The search covers 9 crystals that contain magnesium. Target: an effective electron mass of 0.100 mₑ, within 0.010 mₑ. Each candidate is calculated in turn, with LDA in GPAW 26.7.0. Known values of the band gap, from earlier calculations, are as follows:

```
candidate,band gap (eV)
MgZnO2 (R-3m),2.9
MgZnSi2O6 (R3),4.8
Na4Mg3ZnAs4 (I-42m),0.9
Mg4TeSe3 (P-43m),2.0
Na2MgZnAs2 (P-4m2),0.6
Mg3HgS4 (P-4m2),1.8
MgS (wurtzite),3.4
Mg3Zn5Te2Se6 (P1),1.2
MgHfB2O6 (R-3),4.9
```

Earlier results cover crystals that contain magnesium. In these, the effective electron mass is mostly larger where the band gap is larger. The search uses this as a guide.

First up: Mg3HgS4, with a calculated effective electron mass of 0.223 mₑ.

The result exceeds the target. So the search moves to a smaller band gap, picking Mg3Zn5Te2Se6 (1.2 eV). The result is 0.123 mₑ.

Fitting a straight line to the last two points gives a band gap of about 1.1 eV. Na4Mg3ZnAs4, at 0.9 eV, is the nearest match left. It yields 0.097 mₑ.

The result for Na4Mg3ZnAs4 is 0.097 mₑ, which meets the target. The search is done.